Which of 10 films that contain germanium has a work function of 4.664 eV, within 0.030 eV? The work function is calculated with PBEsol in GPAW, one candidate at a time. Below are the candidates with their mean nearest-neighbour distance, taken from earlier calculations.

\begin{tabular}{lrrr}
\hline
candidate & crystal structure & film & mean nearest-neighbour distance (Å) \\
\hline
Si2Ge3C(11-20) & P3m1 & 7.4 Å & 2.15 \\
Ti2WGe6(001) & C222 & 6.7 Å & 2.63 \\
CoPtSiGe(010) & Pmc2\_1 & 6.0 Å & 2.30 \\
GeSiC2(11-20) & R3m & 9.5 Å & 1.71 \\
PdPtGe2(100) & Pmn2\_1 & 3.6 Å & 2.52 \\
W2Si3Ge(010) & Cmmm & 4.0 Å & 2.52 \\
TiNbGe2(100) & Cmmm & 5.4 Å & 2.62 \\
TiNbGe4(110) & F222 & 8.6 Å & 2.58 \\
VMo2Si5Ge(010) & Cm & 6.8 Å & 2.54 \\
GeC5(11-20) & P3m1 & 5.5 Å & 1.49 \\
\hline
\end{tabular}

We rely on a trend seen in films that contain germanium. There, the work function is mostly smaller when the mean nearest-neighbour distance is larger. The trend applies only to films that contain germanium.

The search begins with VMo2Si5Ge(010). The result is 4.255 eV. This is too low. The next candidate should have a smaller mean nearest-neighbour distance. Si2Ge3C(11-20), at 2.15 Å, gives 4.641 eV. Its result meets the target of 4.664 eV. This crystal is the answer.